Our target is a minimum direct gap of 4.8 eV, within 0.2 eV, among 11 crystals of space group Fm-3m that contain fluorine. Candidates are calculated one at a time with G0W0@PBE in VASP. All structures were taken from an earlier relaxation with PBEsol. The table below gives the mean atomic mass of each candidate, which is known beforehand.

| candidate | mean atomic mass (u) |
|---|---|
| KSbF6 | 34.36 |
| KNa2AlF6 | 22.60 |
| Rb2SiF6 | 34.78 |
| Cs2AlAgF6 | 51.47 |
| K2SiF6 | 24.47 |
| Cs2InAgF6 | 60.25 |
| Cs2SiF6 | 45.32 |
| Ag2SiF6 | 39.76 |
| NaAsF6 | 26.49 |
| NaBiF6 | 43.24 |
| NaPF6 | 20.99 |

We are guided by earlier results for crystals of space group Fm-3m that contain fluorine, in which a higher mean atomic mass mostly came with a smaller minimum direct gap.

1. Calculating KSbF6 first, we find a minimum direct gap of 10.5 eV.
2. This is too high, so we turn to a crystal with a higher mean atomic mass: Cs2InAgF6, whose mean atomic mass is 60.25 u. It gives 4.7 eV.

This meets the target of 4.8 eV within the tolerance, so the search ends with this crystal.